# Selection from crystals of space group P2_1/m by density

Calculations with LDA (CP2K) were run on one candidate after the other to find which of 10 crystals of space group P2_1/m has a density of 3.85 g/cm³, with a tolerance of 0.10 g/cm³.

Below, the candidates are listed together with their mean atomic mass, which is known beforehand.

<table>
<tr><th>candidate</th><th>mean atomic mass (u)</th></tr>
<tr><td>SbAsTe2Se</td><td>106.2</td></tr>
<tr><td>Ge3P2N2</td><td>44.0</td></tr>
<tr><td>BiSbTe2Se</td><td>133.0</td></tr>
<tr><td>Ti3P2N2</td><td>33.4</td></tr>
<tr><td>Cd3SO6</td><td>46.5</td></tr>
<tr><td>GeSnO4</td><td>42.6</td></tr>
<tr><td>ZnSnO2</td><td>54.0</td></tr>
<tr><td>CuAg2Sn</td><td>99.5</td></tr>
<tr><td>Ge2SnN4</td><td>45.7</td></tr>
<tr><td>SnBiSbTe4</td><td>137.1</td></tr>
</table>

For crystals of space group P2_1/m, earlier results indicate that the density is mostly higher where the mean atomic mass is higher. This relation was used to choose candidates.

For SnBiSbTe4, the first candidate, the result is 7.15 g/cm³. The value lies above the target. The search therefore moves to ZnSnO2, whose mean atomic mass of 54.0 u is lower, and obtains 6.24 g/cm³. As the value is above the target, Ti3P2N2 is chosen next for its lower mean atomic mass of 33.4 u, and it gives 3.81 g/cm³. Because this result lies within the tolerance, this crystal is the one sought, identified after three runs.